The task was to find the pressure at which the lattice parameter c of LiH2N (I-4) reached 10.0521 Å, within 0.0200 Å. This was answered with calculations using PBEsol in VASP. Runs could be carried out only at 0, 2, 4 and 6 GPa.

The search began with a run at 4 GPa and a result of 9.9540 Å. The next setting followed from physics: pressure usually shortens the lattice parameters. As the value was too low, we ran 2 GPa, which gave 10.0587 Å. That result was close enough to 10.0521 Å, so the search stopped after two runs.